The question was which of 11 crystals that contain lead would give a shear modulus of 22.33 GPa, with a tolerance of 3.00 GPa. Candidates were calculated one after the other with PBEsol in CP2K 2026.2. Before the search began, we collected the formation energy of each candidate from earlier calculations, as shown in the table.

```
candidate         structure  formation energy (eV/atom)
SnPb4Se5             I4/mmm                     -0.5338
Ca3La3Pb2              R-3m                     -0.3527
Cd3PbSe4              Pm-3m                     -0.4389
HfPbO3     cubic perovskite                     -2.6555
Pb4Te3Se               Pmmm                     -0.4934
CaPbCl4                R-3m                     -1.8604
PdPb2O3                Immm                     -0.8090
Ge3Pb                    Cm                      0.1630
CdPb2S3               P-3m1                     -0.5908
PbTiO3     cubic perovskite                     -2.3934
CdPb3Se4              Pm-3m                     -0.4817
```

The choice of the next candidate followed earlier results for crystals that contain lead, in which a higher formation energy was mostly accompanied by a lower shear modulus.

The search began with PbTiO3. Its shear modulus was calculated as 100.01 GPa.

That was too high, so a crystal with a higher formation energy came next: Ge3Pb, whose formation energy was 0.1630 eV/atom. It gave 22.90 GPa.

With this result close enough to 22.33 GPa, the search among the crystals was complete.